Among 9 crystals that contain antimony, one with an effective hole mass of 0.134 mₑ (tolerance 0.030 mₑ) is sought. Candidates are calculated one after the other with r2SCAN+D3(BJ) in VASP 6.6.1. For each candidate, the minimum direct gap is already known from previous calculations. The values are:

| candidate | minimum direct gap (eV) |
|---|---|
| Al4GaSb2As3 (I-4m2) | 1.042 |
| Bi5SbTe9 (Cm) | 0.625 |
| Bi2Sb4Te3Se6 (C2/m) | 0.632 |
| Sb6Te4Se4S (Cm) | 0.372 |
| Sb2O3 (Fd-3m) | 3.643 |
| Sb4Se3S3 (Pmc2_1) | 1.248 |
| ScSb3Te2Se4 (Cm) | 1.001 |
| Al4SbAs3 (P-43m) | 1.069 |
| Bi2Sb2Te5Se (C2/m) | 0.300 |

Earlier results for crystals that contain antimony show that those with a larger minimum direct gap mostly have a larger effective hole mass. This guides the choice of the next candidate.

The first candidate is Al4SbAs3, and its effective hole mass comes out as 0.241 mₑ. To bring the value down, we go to a smaller minimum direct gap. The candidate Al4GaSb2As3, at 1.042 eV, gives 0.232 mₑ. That is above the target, so we choose ScSb3Te2Se4, whose minimum direct gap of 1.001 eV is smaller. It gives 0.841 mₑ. For ScSb3Te2Se4 the value moved the wrong way, which shows that the minimum direct gap is not the only factor. The search continues from here. To bring the value down, we go to a smaller minimum direct gap. The candidate Bi2Sb2Te5Se, at 0.300 eV, gives 0.139 mₑ. This is the crystal that was looked for, so the search ends here.